Problem: find the biaxial strain in the (0001) plane at which the density of HfSiC2 (P3m1) reaches 6.913 g/cm³ within 0.030 g/cm³. The density is calculated with PBE in VASP 6.6.1. The set of permitted settings is restricted to -3, -1.5, 0, +1.5 and +3 %.

At 0 % the calculation yields 7.228 g/cm³. The current result is too high, and stretching a crystal usually lowers its density. The search therefore moves to +1.5 %. Result: 7.071 g/cm³. The linear estimate based on the last two runs is +3.0 %. At +3 %, the nearest setting available, the result is 6.923 g/cm³. The result lies within the tolerance, so the search ends here.